Which of the crystals of space group P3m1 that contain nitrogen has the mean nearest-neighbour distance we want

Among 12 crystals of space group P3m1 that contain nitrogen, is there one whose mean nearest-neighbour distance comes to 2.1299 Å, within 0.0100 Å? The mean nearest-neighbour distance of each candidate is worked out in turn, using revTPSS in VASP 6.6.1.

The table below gives the mean atomic mass, already known, for each of the candidates.

```
candidate   mean atomic mass (u)
TiNbMoN3                      46
ScInN2                        47
GaIn2N3                       57
TiNbCrN3                      39
HfTiCN                        63
HfW2CN2                       98
ScGaN2                        36
ScAl2N3                       23
InBN2                         38
WMo7N8                        60
Sc3GaIn4N8                    48
TiNbWN3                       61
```

Looking at earlier results for crystals of space group P3m1 that contain nitrogen, a higher mean atomic mass generally comes with a larger mean nearest-neighbour distance. This trend, limited to crystals of space group P3m1 that contain nitrogen, shapes the search.

First up is HfW2CN2: its mean nearest-neighbour distance comes out at 2.1704 Å. To bring the value down, the next choice has a lower mean atomic mass: HfTiCN, at 63 u, giving 2.1991 Å. Contrary to the rule of thumb, HfTiCN takes us further from the target, a reminder that the mean atomic mass is not the whole story. We carry on. To bring the value down, the next choice has a lower mean atomic mass: Sc3GaIn4N8, at 48 u, giving 2.1012 Å. To bring the value up, the next choice has a higher mean atomic mass: GaIn2N3, at 57 u, giving 2.0589 Å. The result for GaIn2N3 is further from the target than before, against the rule of thumb, which means the mean atomic mass does not tell the whole story. The search goes on regardless. To bring the value up, the next choice has a higher mean atomic mass: TiNbWN3, at 61 u, giving 2.1377 Å. That settles it: this is the crystal that meets the target of 2.1299 Å.